At which biaxial strain in the (0001) plane does the mean nearest-neighbour distance of Hf2Mo3C5 (R-3m) reach 2.2258 Å, within 0.0020 Å? Calculations with PET-MAD-S 1.6 in UPET are used to find it. The choice of setting is restricted to 0, +1, +2 and +3 %.

Starting at 0 % gives 2.2055 Å. The current value is too low. Since stretching a crystal usually moves its atoms apart, the next run uses +1 %, which gives 2.2156 Å. A straight line through the last two runs reaches the target at about +2.0 %. The nearest available setting is +2 %, which gives 2.2266 Å. That meets the target of 2.2258 Å. Search complete.